### Finding the thickness of a film with (11-20) faces at which TaN (WC type) attains a target density of states near the Fermi level

Calculations with the unnamed plane-wave code at the r2SCAN+SOC level were used to find the thickness of a film with (11-20) faces for which the density of states near the Fermi level of TaN (WC type) lies within 0.1 states/eV per atom of 0.9 states/eV per atom. The crystal structures were relaxed beforehand with a different method, PBE. Only a fixed set of settings could be run, namely 4.4, 7.4, 10.3 and 13.3 Å.

The starting point was 13.3 Å, where the value came out as 0.3 states/eV per atom. At the extreme setting used first, the result came out too low. This left settings on one side only, and the following run, at 10.3 Å, gave 0.4 states/eV per atom.

The direction was correct, the distance not. At 7.4 Å, further along, the result was 0.5 states/eV per atom. Since the value moved toward the target but fell short, I went further, to 4.4 Å, and obtained 0.9 states/eV per atom. This falls within the tolerance, and the search was complete.

The runs described above are listed below in the order in which I carried them out.

```json
[
  {"thickness (Å)": 13.3, "DOS within 0.2 eV of the Fermi level (states/eV per atom)": 0.3},
  {"thickness (Å)": 10.3, "DOS within 0.2 eV of the Fermi level (states/eV per atom)": 0.4},
  {"thickness (Å)": 7.4, "DOS within 0.2 eV of the Fermi level (states/eV per atom)": 0.5},
  {"thickness (Å)": 4.4, "DOS within 0.2 eV of the Fermi level (states/eV per atom)": 0.9}
]
```